### Which share of Al replaced by Sc gives AlN (zinc blende) the desired lattice parameter a

The goal is a lattice parameter a of 4.7830 Å for AlN (zinc blende), within 0.0200 Å. We vary the share of Al replaced by Sc and calculate with PET-OMat-S in UPET. Calculations are available only at 0, 25, 50, 75 and 100 %.

A first run at 50 % yields 4.6521 Å. The result is too low. To find the direction, we run at 100 % and obtain 4.8958 Å.

Drawing a straight line through the last two results points to about 77 %. At the nearest setting, 75 %, the result is 4.7743 Å. The result lies within the tolerance. The search ends after three runs.